## Finding the pressure that sets the change in volume per atom of TiN (rock salt)

The question is at which pressure the change in volume per atom of TiN (rock salt) reaches -0.59 %, within 0.08 %. Calculations with PET-MAD-S 1.6 in UPET 0.3.1 answer it. Runs are available only at 1.5, 3, 4.5 and 6 GPa.

The first setting is 4.5 GPa. It gives -1.72 %.

This lies below the target. A single run cannot show the trend, so the next run is at 3 GPa. The result is -1.16 %.

A linear estimate from the last two runs puts the target near 1.5 GPa. The closest setting is 1.5 GPa, which gives -0.59 %.

The search finished after three runs. The last result is within the tolerance.